Here's the question. At what strain along [001] under uniaxial stress does the density of CoPt3Si8 (Cmmm) reach 7.77 g/cm³, within 0.01 g/cm³? We answer it with PBE calculations in CP2K 2026.2. The choices are -1.5, 0, +1.5 and +3 %. Those are the only settings we can run.

Let's begin at 0 %. We get 7.80 g/cm³. So far the value is too high. We know that stretching a crystal usually lowers its density. So the next setting is +3 %. It gives 7.74 g/cm³. The straight line through the last two results reaches the target near +1.5 %. So next is +1.5 %, the closest we have. That gives 7.77 g/cm³. So the answer is +1.5 %, with 7.77 g/cm³. We needed three runs to get there.

Let's put all the runs in one table, first to last.

```
strain (%)  density (g/cm³)
0                      7.80
3                      7.74
1.5                    7.77
```